Searching crystals of space group Pnma for a given volume per atom

The candidates are 14 crystals of space group Pnma. The goal is a volume per atom of 17.6 Å³, within 0.5 Å³. Each candidate is calculated separately with PBE in VASP.

The table below gives the known mean atomic mass of each candidate.

| candidate | mean atomic mass (u) |
|---|---|
| Bi2Te3 | 160.15 |
| TbNiCu5 | 76.48 |
| HoNi2Ge | 88.74 |
| BaF2 | 58.44 |
| TiCrSn | 72.86 |
| BaNiBi | 135.00 |
| YCrO3 | 37.78 |
| LiMgP | 20.74 |
| Dy3NiGe2 | 115.24 |
| VSiP3 | 34.39 |
| ZrMnAs | 73.69 |
| TbFeAg | 107.55 |
| Ga2CoPd4 | 89.15 |
| TiNiAs | 60.49 |

In earlier results for crystals of space group Pnma, the mean atomic mass and the volume per atom mostly rise together. Candidates with a higher mean atomic mass are therefore expected to have a larger volume per atom. This guides the choice.

The search starts with LiMgP. The result is 15.9 Å³.

The value falls short of the target. A crystal with a higher mean atomic mass is chosen next: VSiP3, at 34.39 u. It gives 17.4 Å³.

Its result matches the target of 17.6 Å³ within the tolerance. This crystal is the one sought.